Among 12 crystals that contain scandium, we look for a bulk modulus of 82.6 GPa, allowing a tolerance of 5.0 GPa. The bulk modulus is computed with PET-MAD-S 1.6 in UPET, one candidate at a time. The table below lists the volume per atom of the candidates, as obtained in earlier calculations.

```json
[
  {"candidate": "Sc2AlInN4 (Imma)", "volume per atom (Å³)": 10.920},
  {"candidate": "YSc6AlN8 (Fm-3m)", "volume per atom (Å³)": 11.309},
  {"candidate": "ScTi4TaGa8 (C2/m)", "volume per atom (Å³)": 16.292},
  {"candidate": "Sc2PBr (P4/mmm)", "volume per atom (Å³)": 18.663},
  {"candidate": "LiScSeS (P3m1)", "volume per atom (Å³)": 22.535},
  {"candidate": "Sc2PCl3 (P4/mmm)", "volume per atom (Å³)": 22.865},
  {"candidate": "YScIn2N4 (Pmm2)", "volume per atom (Å³)": 12.758},
  {"candidate": "ScAuC (P6_3mc)", "volume per atom (Å³)": 15.102},
  {"candidate": "Na2LiSc3N3Cl3 (Cm)", "volume per atom (Å³)": 15.485},
  {"candidate": "ScAlN2 (P-4m2)", "volume per atom (Å³)": 12.366},
  {"candidate": "YSc4N5 (C2/m)", "volume per atom (Å³)": 11.969},
  {"candidate": "Sc5GeTe4 (I4/m)", "volume per atom (Å³)": 24.665}
]
```

Earlier results for crystals that contain scandium show a tendency for the bulk modulus to be lower when the volume per atom is larger. This is used to guide the selection.

A first calculation for Sc2AlInN4 yields 207.1 GPa.

The value exceeds the target, so we turn to a larger volume per atom and calculate LiScSeS (22.535 Å³), which yields 55.2 GPa.

The value falls short of the target, so we turn to a smaller volume per atom and calculate Sc2PBr (18.663 Å³), which yields 81.9 GPa.

This value agrees with the target of 82.6 GPa within the tolerance, so this crystal is the one looked for.